**Ag2O (CdI2 type): dependence of the Fermi velocity on biaxial strain in the (0001) plane**

The aim is to find the biaxial strain in the (0001) plane at which the Fermi velocity of Ag2O (CdI2 type) equals 3.90 ×10⁵ m/s to within 0.01 ×10⁵ m/s. Calculations were performed with r2SCAN in VASP. The computed settings are restricted to 0, +1.5, +3 and +4.5 %.

The first run, at 0 %, gives 3.82 ×10⁵ m/s.

An end setting was used first and its value is too low. Only one side is left to search, and +1.5 % comes next, with 3.86 ×10⁵ m/s.

A linear estimate based on the last two runs gives about +3.0 %. Of the available settings, +3 % is closest. It yields 3.90 ×10⁵ m/s.

This meets the target within the tolerance, so the search terminates.